Here we search 12 crystals of four elements for a minimum direct gap of 1.31 eV within 0.04 eV. We run rev-vdW-DF2 calculations in Quantum ESPRESSO 7.5, one candidate after the other. Before starting, it helps to look at what is already known. The mean nearest-neighbour distance of each candidate has been calculated before and is given below.

```
candidate            mean nearest-neighbour distance (Å)
AgPb4ClO4 (P4/n)                                   2.294
NbReW2S8 (Pmm2)                                    2.413
Ga2B2PN3 (Pmm2)                                    1.710
AlGe2SbS5 (P3m1)                                   2.585
ZrHf2Se5S (Cm)                                     2.633
Na4SrTe2F2 (P4/mmm)                                2.630
GaGe2BiS5 (P3m1)                                   2.625
W2Mo2Te7Se (Pm)                                    2.712
GeBi2Sb2Te7 (P3m1)                                 3.050
CuBiSeCl2 (Cmcm)                                   2.629
Ge8Te4Se3S (Pm)                                    2.629
GePbPBr (Pmn2_1)                                   2.655
```

We can use what is known about crystals of four elements. In earlier results, those with a larger mean nearest-neighbour distance mostly had a smaller minimum direct gap, and we choose the next candidate accordingly.

Our first calculation is for W2Mo2Te7Se, with a result of 0.79 eV.

To bring the result up, we pick a crystal with a smaller mean nearest-neighbour distance, namely AlGe2SbS5 at 2.585 Å. The calculation gives 0.72 eV.

This is a reminder that mean nearest-neighbour distance is only a guide. The result for AlGe2SbS5 went the wrong way, and the search goes on. Since we are below the target, we move to a smaller mean nearest-neighbour distance. The candidate is AgPb4ClO4 (2.294 Å), and it gives 2.50 eV.

A straight line through the last two results puts the target at a mean nearest-neighbour distance of about 2.489 Å. Of the candidates left, NbReW2S8 comes nearest, with 2.413 Å, and it gives 1.30 eV.

This result agrees with 1.31 eV within the tolerance, and the search ends with this crystal after four runs.